## Finding the biaxial strain in its plane that gives PtSeS (single layer) a chosen minimum direct gap

For PtSeS (single layer), the minimum direct gap is to reach 1.332 eV, within 0.007 eV. The biaxial strain in its plane needed for this is found with LDA+SOC calculations in VASP. All structures had first been relaxed with PBEsol. The calculations cover only the settings -2, -1, 0, +1 and +2 %.

The first setting is 0 %. It gives 1.437 eV. This is too high. One run does not show which way to go. So a second run is made at +1 %. It gives 1.389 eV. A linear estimate from the last two runs puts the target near +2.2 %. The closest available setting is +2 %, which gives 1.334 eV. This is within the tolerance. The search ends here.